**The net spin moment per atom outside the frozen 4f shells across crystals of space group R-3m that contain boron: looking for a given value**

The goal is to find which of 8 crystals of space group R-3m that contain boron has a net spin moment per atom outside the frozen 4f shells of 0.13 μB, within 0.02 μB. The net spin moment per atom outside the frozen 4f shells is calculated with PBE in VASP, one candidate at a time. The next table shows one value per candidate. It is the volume per atom, taken from earlier calculations.

```
candidate	volume per atom (Å³)
Dy5Co2B6	15.03
DyMn12B6	10.30
Ho2Cr15Ga2B3	12.89
Pr4Fe3B6	14.89
TmCo12B6	9.83
Er2Ni17B3	11.75
Tm2Co17B3	11.75
Pr2Ni17B3	12.21
```

Among crystals of space group R-3m that contain boron, a larger volume per atom mostly goes with a smaller net spin moment per atom outside the frozen 4f shells. This is known from earlier results. It helps us choose the next candidate. For the first run, I chose Tm2Co17B3. Its calculated net spin moment per atom outside the frozen 4f shells is 0.96 μB. This result is too high. So the next candidate should have a larger volume per atom. I chose Dy5Co2B6, with a volume per atom of 15.03 Å³. It gives 0.00 μB. I drew a straight line through the last two results. It meets the target at a volume per atom of roughly 14.59 Å³. Pr4Fe3B6 is nearest to this, with 14.89 Å³, and gives 0.20 μB. After three runs, no matching crystal was found. The search rule and the earlier results set the expected volume per atom between 14.89 Å³ and 15.03 Å³. However, no untried candidate has a volume per atom in this interval. The nearest result belongs to Pr4Fe3B6, with a value of 0.20 μB.